**Density as a selection criterion for crystals of the Cu3Au type**

Candidates are drawn from 9 crystals of the Cu3Au type, and for each in turn the density is calculated with LDA in SIESTA. The aim is a value of 8.299 g/cm³, within 0.300 g/cm³.

The following table gives the known mean atomic mass of every candidate.

```
candidate  mean atomic mass (u)
AgW3                      164.8
Au3Pd                     174.3
Ni3Si                      51.0
NbIr3                     167.4
FePt3                     160.3
RhRu3                     101.5
Ag3Pd                     107.5
Ag3Pt                     129.7
Cu3Pd                      74.3
```

Earlier results for crystals of the Cu3Au type show that those with a higher mean atomic mass mostly have a higher density. This guides the choice of candidate.

1. Starting with RhRu3, one obtains 12.748 g/cm³.
2. With the result above the target, Ni3Si follows, having a mean atomic mass of 51.0 u, which is lower. Its result is 8.427 g/cm³.

As the value meets the target of 8.299 g/cm³ within the tolerance, the search ends with this crystal.